We want to find the biaxial strain in the (001) plane at which the density of NbS3 (P-1) reaches 4.105 g/cm³, within 0.009 g/cm³. We answer this with calculations using HSE06+D3 in VASP 6.6.1. Only the following settings are possible for the runs: -1.6, -0.8, 0, +0.8 and +1.6 %.

We begin with a run at +1.6 %. It gives 4.033 g/cm³.

The result was too low, so the setting had to change. From physics, stretching a crystal usually lowers its density. This points to +0.8 %, which gave 4.077 g/cm³.

The last two runs give a linear estimate of about +0.29 %. The nearest available setting is 0 %. It gives 4.122 g/cm³.

Between 0 % and +0.8 % there is no other setting. The target of 4.105 g/cm³ lies between their results, but neither is within the tolerance. The closest is 0 %, with 4.122 g/cm³. A linear estimate gives about +0.30 %.